Using the unnamed code at the PBEsol level, I search 10 crystals of space group P4/nmm for a maximum zone-centre phonon frequency without LO shift of 334.7 cm⁻¹, with a tolerance of 20.0 cm⁻¹, calculating one candidate at a time.

Earlier calculations give the bulk modulus for each candidate, as summarised below.

| candidate | bulk modulus (GPa) |
|---|---|
| TaNbN | 272.4 |
| ZrNiGe2 | 134.3 |
| BaIn2 | 27.7 |
| BaAl2 | 29.1 |
| TiPdSi | 153.3 |
| NaZnGe | 37.6 |
| BaSrHfTiO6 | 173.9 |
| ThSeO | 130.9 |
| ThBi2 | 71.9 |
| BaGa2 | 30.2 |

I guide the selection by a trend seen in earlier results for crystals of space group P4/nmm: a higher bulk modulus mostly comes with a higher maximum zone-centre phonon frequency without LO shift.

1. I begin with ThBi2 and find a maximum zone-centre phonon frequency without LO shift of 118.0 cm⁻¹.
2. The result falls short of the target. I therefore choose TiPdSi, whose bulk modulus is higher at 153.3 GPa, and obtain 445.5 cm⁻¹.
3. From a linear estimate based on the last two results, I expect the target near a bulk modulus of 125.8 GPa. The nearest remaining candidate is ThSeO, at 130.9 GPa, which yields 441.5 cm⁻¹.

I stopped the search once no untried candidate remained with bulk modulus between 71.9 GPa and 130.9 GPa, the range implied by my results and by the search rule. In total I made three runs. The closest I came was ThSeO's 441.5 cm⁻¹.